To find the biaxial strain in the (100) plane that brings the band gap of ZnSiO3 (Imm2) to 2.477 eV within 0.050 eV, a series of PBEsol calculations was run in VASP. Calculations are, however, available only at -2.4, -1.2, 0, +1.2 and +2.4 %, so the answer must be drawn from these settings alone.

At +2.4 %, the calculation yields 1.964 eV. 0 % is taken next, because the first run, made at the outermost setting, returned a value that was too low and so left only one direction open. The value at 0 % is 2.506 eV.

The target of 2.477 eV is reached at 0 %, with a value of 2.506 eV, after two runs. Interpolation indicates that exactly 2.477 eV lies at about +0.13 %.